At what strain along [0001] under uniaxial stress does the transverse strain of Si5Pb (P3m1) reach 0.42 %, within 0.06 %? We answer this with PBEsol calculations in GPAW 26.7.0. Runs are limited to -2.4, -1.2, +1.2 and +2.4 %, and no intermediate settings are available.

Starting at -2.4 %, we obtain 0.55 %. Physically, a crystal that is stretched in one direction usually shrinks across it. As the value so far is too high, the next run was made with -1.2 %, which yields 0.27 %. The target of 0.42 % falls between the results obtained for -2.4 % and -1.2 %, two adjacent settings, and both miss it by more than the tolerance. The search therefore ends with -2.4 % as the closest setting, at 0.55 %. A straight line through the two results reaches the target near -1.8 %.